### Which of the crystals that contain selenium has the wanted minimum direct gap

Goal: find, among 12 crystals that contain selenium, a crystal whose minimum direct gap is 0.55 eV within 0.03 eV. Calculations use rev-vdW-DF2 in VASP, one candidate at a time.

Formation energies for each candidate, from earlier calculations:

```
candidate   structure  formation energy (eV/atom)
W2TeSe3        Pmn2_1                     −0.4130
Ge4TeSeS2          Cm                     −0.2481
Mo4TeSe4S3       P3m1                     −0.7357
W4TeSe4S3          Cm                     −0.6258
Pt2SnSe4S2         C2                     −0.4167
Ge4TeSe3         P4mm                     −0.1972
Mo2SeS3        P2_1/m                     −0.9468
Zr3Se5S          P3m1                     −1.4242
GeBi3SbSe7       P3m1                     −0.3385
MoTeSe          P-3m1                     −0.4423
PbSeO3         P2_1/m                     −1.1686
WMo3Te6Se2      P-6m2                     −0.2921
```

Previous data on crystals that contain selenium link a higher formation energy to a smaller minimum direct gap in most cases, and that steers which candidate comes next.

The search starts with W4TeSe4S3, whose minimum direct gap comes out at 1.19 eV. With the value too high, Ge4TeSeS2 comes next for its higher formation energy of −0.2481 eV/atom, and it gives 0.91 eV. Above target, so the next pick is Ge4TeSe3, whose formation energy, −0.1972 eV/atom, is higher. Result: 0.54 eV. Close enough to 0.55 eV. This crystal is the one, found after three runs.